For MgZnO2 (P3m1), the thickness of a film with (11-20) faces is sought at which the mean nearest-neighbour distance equals 1.9085 Å to within 0.0005 Å. The mean nearest-neighbour distance is calculated with PBEsol using VASP. Only the settings 4.9, 6.5, 8.2 and 9.8 Å were available for the calculations.

The series began at 9.8 Å, with a result of 1.9292 Å. Because the first run was made at the extreme setting and its result was too high, the search can proceed in one direction only. The run at 8.2 Å followed and gave 1.9245 Å. The target was approached but not reached. The next run was therefore made further along, at 6.5 Å, and it gave 1.9088 Å. This result falls within the accepted tolerance around the target of 1.9085 Å. No further setting was tested.